Selecting one of the crystals that contain boron by its effective electron mass

To find which of 10 crystals that contain boron has an effective electron mass of 0.179 mₑ within 0.010 mₑ, I calculated the candidates one by one with LDA in VASP 6.6.1. Earlier calculations provide the minimum direct gap for each candidate, as listed in the following table.

| candidate | structure | minimum direct gap (eV) |
|---|---|---|
| AuBS2 | I-42d | 1.7 |
| YScB2O6 | R-3 | 4.6 |
| InBAsN | P-6m2 | 0.7 |
| Ga2BP3 | Cc | 1.4 |
| B6Sb5As | P3m1 | 0.8 |
| GaB2PN2 | P3m1 | 1.3 |
| AlBAsN | P-6m2 | 0.6 |
| BSb | zinc blende | 2.8 |
| AlBP2 | P-4m2 | 0.6 |
| Al3BAs4 | R3m | 0.4 |

Earlier results for crystals that contain boron show that those with a larger minimum direct gap mostly have a larger effective electron mass. I used this to guide the choice of the next candidate.

The effective electron mass of B6Sb5As, the first candidate, is 0.313 mₑ. The value is above the target. Moving to a smaller minimum direct gap, I calculated Al3BAs4, whose minimum direct gap is 0.4 eV, and found 0.116 mₑ. The value is below the target. Moving to a larger minimum direct gap, I calculated AlBAsN, whose minimum direct gap is 0.6 eV, and found 0.144 mₑ. Since the result falls short of the target, the next candidate has a larger minimum direct gap. I took InBAsN (0.7 eV) and obtained 0.175 mₑ. This crystal is therefore the one I was looking for.